The density of crystals that contain silver and the search for a target value

We look among 10 crystals that contain silver for a density of 13.63 g/cm³ within 0.30 g/cm³, calculating one candidate after another with rev-vdW-DF2 in VASP. Each candidate's mean atomic mass is known beforehand and given below.

```
candidate   structure  mean atomic mass (u)
GaAgBr2Cl2       C2/m                 68.05
TiCuAg2          P3m1                 81.79
GaInAgPt        F-43m                121.87
Cu2AgRh       Heusler                 84.47
Li7AgO4            Cm                 18.37
InAgAu2          Pmm2                154.16
In2CuAgSe4        I-4                 89.62
AlAg            P-3m1                 67.43
CuAg2Ru          P3m1                 95.09
BeAg2SiC2       P-6m2                 46.14
```

For crystals that contain silver, earlier results link a higher mean atomic mass mostly to a higher density. The next candidate is picked accordingly. The first candidate is AlAg, with a density of 6.68 g/cm³. Too low. Next is GaInAgPt, whose mean atomic mass is higher (121.87 u). Result: 11.28 g/cm³. Linear estimate from the last two results: mean atomic mass about 149.68 u. Closest remaining: InAgAu2 at 154.16 u, result 13.75 g/cm³. This crystal is therefore the answer, found after three runs.